Which of 9 crystals of space group Pmmm has a quasiparticle mass enhancement of 1.039, within 0.006? We calculate the quasiparticle mass enhancement for one candidate at a time with PBEsol+DMFT in w2dynamics. We used crystal structures relaxed earlier with r2SCAN. The DMFT results are for the paramagnetic state at 600 K. Each candidate's maximum lasting d-shell moment has been calculated before, and the values are gathered here.

| candidate | max. lasting moment of a d shell (μB) |
|---|---|
| TiTa3C4 | 0.03 |
| AlIrWMo | 0.08 |
| BaSrCuO3 | 0.29 |
| TaNbW2 | 0.09 |
| Hf3NbN4 | 0.10 |
| VWB4 | 0.27 |
| Hf3TiN4 | 0.17 |
| HfTi3N4 | 0.11 |
| PtIrWMo | 0.12 |

Earlier results for crystals of space group Pmmm show that those with a larger maximum lasting d-shell moment mostly have a larger quasiparticle mass enhancement, which helps guide the choice here.

The first candidate is PtIrWMo, with a quasiparticle mass enhancement of 1.069. The last result is too high, which points to a crystal with a smaller maximum lasting d-shell moment. For Hf3NbN4, with 0.10 μB, we get 1.060. The last two results, joined by a straight line, suggest a maximum lasting d-shell moment of about 0.05 μB. The closest remaining match is TiTa3C4, with 0.03 μB, giving 1.024. A linear estimate from the last two results points to a maximum lasting d-shell moment near 0.06 μB. The nearest remaining candidate is AlIrWMo, at 0.08 μB, which yields 1.040. That settles it: this is the crystal the search set out to find.